At which pressure does the lattice parameter a of Na (bcc) come to 3.766 Å, within 0.020 Å? This was determined from PBEsol calculations in VASP 6.6.1. Runs can only be performed at the following settings: 2, 4, 6 and 8 GPa.

At 8 GPa, a value of 3.586 Å is obtained. The value so far is too low. Since pressure usually shortens the lattice parameters, the next run uses 6 GPa, which gives 3.666 Å. A straight line through the last two runs reaches the target at about 3.5 GPa. The nearest available setting is 4 GPa, which gives 3.765 Å. With this, the tolerance is satisfied and the search was stopped.